Determination of the biaxial strain in the (010) plane that yields a prescribed volume per atom in NiGe (Pnma)

Calculations with PBE in VASP 6.6.1 are used to find the biaxial strain in the (010) plane for which NiGe (Pnma) attains a volume per atom of 13.823 Å³, to within 0.010 Å³. The settings considered here are restricted to -0.8, 0, +0.8 and +1.6 %.

At 0 %, a value of 13.736 Å³ is obtained. It is known that stretching a crystal usually gives it more volume. With the current value too low, the calculation was therefore repeated at +0.8 %, which yielded 13.821 Å³. This meets the target: at +0.8 %, a value of 13.821 Å³ is obtained, after two runs in total.